# Target density of CsCdF3 (cubic perovskite): scan over biaxial strain in the (111) plane

This search looked for the biaxial strain in the (111) plane at which CsCdF3 (cubic perovskite) had a density of 5.55 g/cm³, within 0.01 g/cm³. All runs used r2SCAN in VASP. Runs could be carried out only at 0, +1, +2 and +3 %.

We started at +3 %, which gave 5.39 g/cm³. So far the value had been too low. It is established that stretching a crystal usually lowers its density, so +2 % was chosen for the next run, and it gave 5.45 g/cm³. Drawing a straight line through the last two results gave about +0.3 % for the target. The run at 0 %, the nearest possible setting, gave 5.55 g/cm³. The value fell within the tolerance around the target of 5.55 g/cm³, which ended the search.